### Which of the crystals that contain manganese had the wanted volume per atom

Which of 11 crystals that contain manganese had a volume per atom of 10.46 Å³, within 0.60 Å³? The volume per atom was calculated for one candidate at a time with PBEsol in VASP. Each candidate's mean atomic mass was already available and is listed below.

<table>
<tr><th>candidate</th><th>mean atomic mass (u)</th></tr>
<tr><td>RbMn2AsSe (I-4m2)</td><td>70</td></tr>
<tr><td>MnFeCo3Pd3 (P2/m)</td><td>76</td></tr>
<tr><td>MnGeO3 (R-3)</td><td>35</td></tr>
<tr><td>TaMnFe4 (P-6m2)</td><td>77</td></tr>
<tr><td>MnCo3Pt2 (P4/mmm)</td><td>104</td></tr>
<tr><td>LiMn3Fe2O8 (R3m)</td><td>29</td></tr>
<tr><td>Mn2FePd3 (Pmmm)</td><td>81</td></tr>
<tr><td>Mn4Co4CN (P4/mmm)</td><td>48</td></tr>
<tr><td>CaMnBi2 (I4/mmm)</td><td>128</td></tr>
<tr><td>Mn3Fe3GeSn (P3m1)</td><td>65</td></tr>
<tr><td>MnAlCo2 (P4/mmm)</td><td>50</td></tr>
</table>

For crystals that contain manganese, earlier results suggested that a higher mean atomic mass usually meant a larger volume per atom, so the search followed that lead.

The calculation for TaMnFe4, the first candidate, gave 11.95 Å³. Too high, and the search moved to a lower mean atomic mass, choosing RbMn2AsSe (70 u), which gave 27.05 Å³. The value for RbMn2AsSe ended up further from the target, so the mean atomic mass evidently did not settle everything. The search proceeded. Since the value was above the target, MnGeO3 was tried next, with a lower mean atomic mass of 35 u. The result was 10.37 Å³. That was close enough to 10.46 Å³, so this crystal was the one the search had been looking for. It took three runs.